This section determines, by HSE06 calculations in the unnamed plane-wave code, the biaxial strain in the (10-10) plane that brings the minimum direct gap of Ga2O3 (R-3c) to 5.06 eV within 0.01 eV. All calculations use structures previously relaxed with r2SCAN. Runs can be performed at -3.6, -2.4, -1.2 and 0 %, and at no other setting.

Run 1: at -3.6 %, result 5.08 eV. An extreme setting was used first and gave a value above the target. The search is thus confined to the settings on the opposite side, of which -1.2 % is taken next. It yields 5.00 eV. The runs at -3.6 % and -1.2 % bracket the target, so -2.4 %, lying between them, is calculated next and gives 5.06 eV. The result lies within the tolerance, so the search ends here.